### Searching among crystals that contain molybdenum for a given net spin moment per atom

Which of 11 crystals that contain molybdenum has a net spin moment per atom of 0.09 μB, to within 0.02 μB? To answer this, the net spin moment per atom is calculated for one candidate at a time, with PBEsol in SIESTA. The table below lists the density of states near the Fermi level of each candidate, taken from earlier calculations.

| candidate | structure | DOS within 0.2 eV of the Fermi level (states/eV per atom) |
|---|---|---|
| MnMoAsP | P3m1 | 0.562 |
| CrMoN2 | P4/mmm | 0.737 |
| ZrCoMoSi2 | I-4m2 | 0.971 |
| Co3Mo | P-6m2 | 1.117 |
| NiMoSi | half-Heusler | 1.136 |
| ZrTiMo2N4 | P3m1 | 0.506 |
| Al4Mo | Immm | 0.506 |
| Y2MoN2O2 | P-6m2 | 0.296 |
| BaMoO3 | Cmcm | 0.390 |
| Fe2MoB4 | Immm | 0.525 |
| Sr2FeMoSe6 | Fm-3m | 0.876 |

The choice is guided by earlier results for crystals that contain molybdenum, in which those with a higher density of states near the Fermi level mostly have a larger net spin moment per atom as well. We start with ZrCoMoSi2. Its net spin moment per atom is 0.20 μB. The result is above the target. We therefore move to a lower density of states near the Fermi level and take CrMoN2 (0.737 states/eV per atom), which gives 0.50 μB. Contrary to the rule of thumb, CrMoN2 takes us further from the target. Clearly density of states near the Fermi level is not the only factor, and we continue. As the result lies above the target, the next choice is Y2MoN2O2, with a lower density of states near the Fermi level of 0.296 states/eV per atom. It gives 0.10 μB. This crystal is therefore the one we were looking for, and no further candidates need checking.